Here is how I searched the 12 crystals of space group P-3m1 for one with a mean nearest-neighbour distance of 1.86 Å, to within 0.02 Å. Each mean nearest-neighbour distance was calculated separately with PET-MAD-S 1.6+D3(BJ) in UPET. The mean atomic mass, which did not need calculating, is given for each candidate in the table below.

| candidate | mean atomic mass (u) |
|---|---|
| HfSnSe2S2 | 86.54 |
| BeTe | 68.31 |
| Hf2Se3S | 104.33 |
| BeSe | 43.99 |
| ZnCd2Cl6 | 55.88 |
| In2SeS | 85.17 |
| Bi3Te2S | 152.37 |
| Rb4TiPtF12 | 45.16 |
| AlGaCu2O4 | 35.97 |
| YInN2 | 57.94 |
| Ga4TeSe3 | 80.43 |
| SiSn3Se8 | 84.67 |

For crystals of space group P-3m1, earlier results show the mean atomic mass and mean nearest-neighbour distance mostly rise together: where the mean atomic mass is higher, the mean nearest-neighbour distance is mostly larger as well. That guided the choice. I started with BeSe, whose mean nearest-neighbour distance came out at 2.22 Å. That is too high, so next I took a crystal with a lower mean atomic mass: AlGaCu2O4, whose mean atomic mass is 35.97 u. It gave 1.87 Å. That makes this crystal the one being looked for, and the search stops here.